**Which pressure brings BiSbTe3 (R3m) to the target volume per atom?**

Here we search for the pressure at which the volume per atom of BiSbTe3 (R3m) equals 29.34 Å³ to within 0.10 Å³, using PET-MAD-S 1.6 in UPET 0.3.1. We can only run the calculation at 0, 2, 4 and 6 GPa.

We start at 0 GPa, which gives 32.35 Å³. The value so far is too high. Since pressure lowers the volume per atom, the next setting to try is 4 GPa, which gave 30.26 Å³. Drawing a straight line through the last two results puts the target at about 5.8 GPa. We run at 6 GPa, the closest setting available, and get 29.38 Å³. This meets the target of 29.34 Å³ within the tolerance, so no further runs are needed.